Sought: a crystal, out of 15 tin-doped crystals, whose change in volume per atom is within 0.2 % of 4.5 %. Method: PBE+D3(BJ). Program: VASP 6.6.1. One candidate per run. Table: distance to the site's neighbours of the candidates, from earlier calculations.

| candidate | crystal structure | defect | mean distance to neighbours (Å) |
|---|---|---|---|
| Pt3Se4S2 | P-3m1 | Sn-doped, cell of 36 atoms | 2.669 |
| Al2Cu2Bi2S3Cl8 | P6_3/m | Sn-doped, cell of 34 atoms | 2.824 |
| TiBr3 | P6_3/mcm | Sn-doped, cell of 24 atoms | 2.902 |
| RhAsI | P3m1 | Sn-doped, cell of 27 atoms | 2.612 |
| HfSe2 | CdI2 type | Sn-doped, cell of 27 atoms | 2.730 |
| TiMoTe2S2 | P3m1 | Sn-doped, cell of 24 atoms | 2.533 |
| AlPS4 | P-42c | Sn-doped, cell of 24 atoms | 2.595 |
| BiSb3Te4Se2 | Cm | Sn-doped, cell of 30 atoms | 3.072 |
| Sb4Te3Se3 | P-1 | Sn-doped, cell of 30 atoms | 3.011 |
| Bi5SbSe6 | P3m1 | Sn-doped, cell of 36 atoms | 2.987 |
| Bi2Sb2Te3Se3 | R3m | Sn-doped, cell of 30 atoms | 2.933 |
| GaTe | P6_3/mmc | Sn-doped, cell of 32 atoms | 2.817 |
| ZrCl3 | P6_3/mcm | Sn-doped, cell of 24 atoms | 2.862 |
| PtSe2 | CdI2 type | Sn-doped, +2.4% biaxial strain in the (0001) plane, cell of 27 atoms | 2.702 |
| SbPO4 | P2_1/m | Sn-doped, cell of 24 atoms | 1.992 |

Trend for tin-doped crystals from earlier results: larger distance to the site's neighbours, mostly smaller change in volume per atom. The search follows this trend. Sn-doped AlPS4 is taken first. Result: 2.2 %. The value is below the target. The next candidate, Sn-doped TiMoTe2S2, has a smaller distance to the site's neighbours (2.533 Å) and gives 2.7 %. Since the result falls short of the target, the search turns to Sn-doped SbPO4, whose distance to the site's neighbours is smaller, at 1.992 Å. Its result is 4.6 %. This is within the tolerance of the target, so this crystal is the one sought.